For TaAl2Ni (I-4m2), we want to find the strain along [001] under uniaxial stress at which the mean nearest-neighbour distance comes to 2.739 Å, within 0.002 Å. We answer this with calculations using PBE in SIESTA 5.4.2. Only the following settings are open to us for calculations: -4.5, -3, -1.5 and 0 %. Any answer must come from one of these.

We begin at 0 %. This first run gives 2.695 Å.

With -1.5 %, the next run gives 2.709 Å. We chose this setting because the first run, made at one end of the range, gave a value that was too low, which leaves only the settings on one side.

If we draw a straight line through the last two results, it meets the target at roughly -4.7 %. We take the closest available setting, -4.5 %, and get 2.739 Å.

That result lies within the tolerance, and we can stop here. The search took three runs.

For reference, here are all the runs from this example, listed in the order they were made.

| strain (%) | mean nearest-neighbour distance (Å) |
|---|---|
| 0 | 2.695 |
| -1.5 | 2.709 |
| -4.5 | 2.739 |